# Pressure as a control on the density of Ba2HgB2O6 (R-3m)

At which pressure does the density of Ba2HgB2O6 (R-3m) come to 6.27 g/cm³, within 0.03 g/cm³? Calculations with MACE-MPA-0 in MACE are used to answer this. The available settings were limited to 0, 2.5, 5 and 7.5 GPa.

The search begins at 0 GPa, with a result of 6.08 g/cm³. It is known that pressure raises the density. With the current value too low, this points to 2.5 GPa, and the result there is 6.28 g/cm³. With this value inside the tolerance, the search stops after two runs. By interpolating between the runs, the setting that gives exactly 6.27 g/cm³ comes to about 2.37 GPa.